This entry determines the shear strain between [001] and [100] at which Ti6AlInC2 (P4/mmm) attains a mean nearest-neighbour distance of 2.250 Å, within a tolerance of 0.001 Å. The calculations use PBEsol and were run in the unnamed code. Only the settings 0, +2.25, +4.5 and +6.75 % are accessible to calculation.

The search begins at +4.5 %, where the value obtained is 2.243 Å. The value falls short of the target. One run alone does not indicate the direction of change, so a further run follows at +2.25 %, giving 2.247 Å. A straight line through the last two runs reaches the target at about +0.6 %. The nearest available setting is 0 %, which gives 2.250 Å. It agrees with the target of 2.250 Å within the tolerance, which concludes the search.

The table below records each run in the sequence in which it was performed.

```
strain (%),mean nearest-neighbour distance (Å)
4.5,2.243
2.25,2.247
0,2.250
```